## Selecting from crystals that contain platinum a crystal with a required maximum zone-centre phonon frequency without LO shift

The target is a maximum zone-centre phonon frequency without LO shift of 410 cm⁻¹, within 7 cm⁻¹, among 10 crystals that contain platinum. Calculations with SevenNet-l3i5 in SevenNet were done for one candidate at a time.

The mean atomic mass was already available for all the candidates and is listed below.

```
candidate            mean atomic mass (u)
Al3NiPtRh (P4mm)                       73
Ti2NiPtSi2 (Pmn2_1)                    68
MnCoNiPt (Pmmm)                        92
Pt4Si3Ge (Pm)                         117
MnFe2Co5Pt4 (Pmmm)                    103
TiAlPtW (P4mm)                        113
Fe2Ni2Pd3Pt (Pmm2)                     93
CoNi3Pt2Si6 (P4mm)                     66
FePt (P4/mmm)                         125
LiGa2Pt (Heusler)                      85
```

The choice of candidates was guided by earlier results for crystals that contain platinum, in which a higher mean atomic mass is mostly accompanied by a lower maximum zone-centre phonon frequency without LO shift. The first candidate is TiAlPtW, and its maximum zone-centre phonon frequency without LO shift comes out as 327 cm⁻¹. Since the result is too low, I moved to Fe2Ni2Pd3Pt, whose mean atomic mass is lower at 93 u, and this gives 255 cm⁻¹. Contrary to the rule of thumb, Fe2Ni2Pd3Pt is further from the target, so other factors besides the mean atomic mass must play a part. The search continues. Since the result is too low, I moved to CoNi3Pt2Si6, whose mean atomic mass is lower at 66 u, and this gives 460 cm⁻¹. The last two results give a linear estimate of about 73 u for the mean atomic mass. Among those left, Al3NiPtRh comes nearest at 73 u, and its result is 358 cm⁻¹. Based on a straight line through the last two results, the mean atomic mass needed is about 69 u. The closest remaining candidate is Ti2NiPtSi2 (68 u), giving 413 cm⁻¹. As this falls within the tolerance, this crystal is the one sought, and no further crystals were examined.